For W2MoSi6 (C222), we look for the strain along [001] under uniaxial stress that brings the mean nearest-neighbour distance to 2.5296 Å, allowing a tolerance of 0.0010 Å. Each run is a MACE-MPA-0 calculation in MACE. Only the following settings can be computed: -1.5, -1, -0.5 and 0 %.

At −1.5 %, the first calculation yields 2.5219 Å. The result is too low. Physics helps with the next choice here: stretching a crystal usually moves its atoms apart. Following this, we move to −1 %, which gives 2.5300 Å. The result is within the tolerance of the target value, so no further runs are needed. In total the search took two runs. To hit 2.5296 Å exactly, interpolation between the runs suggests a setting of about −1.025 %.